### Finding a target volume per atom among crystals of space group C2/m

This search goes through 10 crystals of space group C2/m to find a volume per atom of 14.16 Å³, within 0.50 Å³. We calculate the volume per atom with CHGNet 0.3.0+D3(BJ) in the chgnet package for one crystal at a time.

The known mean atomic mass of all candidates appears in the following table.

| candidate | mean atomic mass (u) |
|---|---|
| Zr2PtSnS8 | 62.7 |
| ZrHf3S8 | 73.6 |
| Al2O3 | 20.4 |
| AlGaO3 | 28.9 |
| Sc2Ge2O7 | 31.6 |
| LiNbO3 | 29.6 |
| Al2Se3 | 58.2 |
| Ta2ZnO6 | 58.1 |
| Sr2SnPbO6 | 59.7 |
| Al2S3 | 30.0 |

Earlier results for crystals of space group C2/m show that those with a higher mean atomic mass mostly have a larger volume per atom, and this guides the choice of the next candidate.

A first calculation for Ta2ZnO6 yields 12.33 Å³.

The result lies below the target. We therefore turn to Zr2PtSnS8, whose mean atomic mass of 62.7 u is higher, and obtain 20.79 Å³.

A straight line through the last two results puts the target at a mean atomic mass of about 59.1 u. Among the crystals left, Sr2SnPbO6 comes nearest with 59.7 u, and it gives 14.34 Å³.

This value meets the target of 14.16 Å³, so the search has found its crystal.